# Pressure as a route to a target c-axis product of resistivity and mean free path in Pt2Si (I4/mmm)

The question is at which pressure the c-axis product of resistivity and mean free path of Pt2Si (I4/mmm) reaches 6.228 ×10⁻¹⁶ Ω m², within 0.010 ×10⁻¹⁶ Ω m². Calculations with r2SCAN in the unnamed plane-wave code answer it. Calculations are available only at 0, 2, 4, 6 and 8 GPa, so the answer must be chosen from these settings.

At 0 GPa, the starting point, the result is 6.380 ×10⁻¹⁶ Ω m². The value from the first run, made at a limiting setting, exceeds the target. The search therefore continues on the only side left, where 4 GPa gives 6.202 ×10⁻¹⁶ Ω m². Between 0 GPa and 4 GPa the value passes the target, so the search continues at 2 GPa, which gives 6.265 ×10⁻¹⁶ Ω m². Between the neighbouring settings 2 GPa and 4 GPa the result crosses 6.228 ×10⁻¹⁶ Ω m², but no available setting lands within the tolerance. The closest is 4 GPa, at 6.202 ×10⁻¹⁶ Ω m². A linear estimate puts the crossing at about 3.2 GPa.